Searching over the pressure for a wanted lattice parameter c of FeNi (P4/mmm)

Our goal is a lattice parameter c of 3.6100 Å for FeNi (P4/mmm), within 0.0020 Å, and the setting we can change is the pressure. We find it by running MACE-MPA-0 calculations in MACE 0.3.16. We cannot choose any setting we like here. The only ones we can run are 0, 1.5, 3 and 6 GPa.

Our first calculation is at 0 GPa, and the result is 3.6179 Å. The value so far is too high. We know that pressure usually shortens the lattice parameters, so the next setting should lie on the side this points to. We try 3 GPa, which gives 3.6021 Å. A linear estimate from the last two runs puts the target at about 1.5 GPa. The nearest setting we can use is 1.5 GPa, which gives 3.6099 Å. This is within the tolerance, so we stop. In total the search needed three runs.